Target band gap of GaAlN2 (P3m1): scan over biaxial strain in the (11-20) plane

This search looked for the biaxial strain in the (11-20) plane at which GaAlN2 (P3m1) had a band gap of 4.671 eV, within 0.010 eV. All runs used PBE0@PBE in GPAW. The crystal structures had been relaxed beforehand with PBE. Runs could be carried out only at -2.4, -1.6, -0.8 and 0 %.

The search began with a run at 0 % and a result of 4.554 eV. The opening run sat at one end of the range of settings, and its result was too low. That left settings on one side only, and the run at −1.6 % that followed gave 4.698 eV. With the target lying between the runs at −1.6 % and 0 %, the next setting was −0.8 %. The result was 4.629 eV. We found no available setting that gave 4.671 eV within the tolerance. The target fell between the results of the adjacent settings −1.6 % and −0.8 %, with −1.6 % the closer at 4.698 eV. A linear estimate put the crossing near −1.29 %.